## Search over biaxial strain in the (0001) plane for a target strain normal to the plane in GeSb2S4 (R3m)

Using rev-vdW-DF2 in VASP, we searched for the biaxial strain in the (0001) plane that brings the strain normal to the plane of GeSb2S4 (R3m) to -1.74 %, with a tolerance of 0.20 %. The set of settings we were able to run comprises -1.5, -0.75, +0.75 and +1.5 % and nothing else.

We began at -1.5 % and obtained 1.74 %. The value obtained so far was too high, and since a crystal that is stretched in a plane usually gets thinner across it, the search moved to +0.75 %, which gave -0.82 %. Drawing a straight line through the two most recent results puts the target near +1.56 %. We therefore chose +1.5 %, which is as close as the settings allow, and found -1.65 %. The result matches the target of -1.74 % within the tolerance, and with three runs made the search was finished.